Selection by density of states near the Fermi level from crystals of space group C2/m that contain molybdenum

Target: density of states near the Fermi level of 0.23 states/eV per atom (tolerance 0.04 states/eV per atom). Candidates: 14 crystals of space group C2/m that contain molybdenum. Method: PBE, VASP 6.6.1, one candidate per run.

Mean atomic mass is already known for each candidate:

```
candidate  mean atomic mass (u)
NbW2Mo2                  130.50
Nb2V2WMo                  94.58
NbMoAs4                   81.42
TiAl6Mo                   38.21
TiNbMo2                   83.17
WMo3N4                    65.96
WMoSi2Ge2                 80.20
W2Mo3                    131.11
Zr2V2WMo                  94.02
HfWMo2N4                  76.28
Nb2W2Mo                  129.89
CrMoB8                    23.44
W3Mo2                    148.68
W5Mo2                    158.73
```

Among crystals of space group C2/m that contain molybdenum, a higher mean atomic mass has mostly gone with a higher density of states near the Fermi level in earlier results, and the search uses this. The first candidate is NbMoAs4. Its density of states near the Fermi level is 0.57 states/eV per atom. Above target. A candidate with a lower mean atomic mass is taken: TiAl6Mo, mean atomic mass = 38.21 u, giving 0.25 states/eV per atom. This crystal fits the search, which ends after two runs.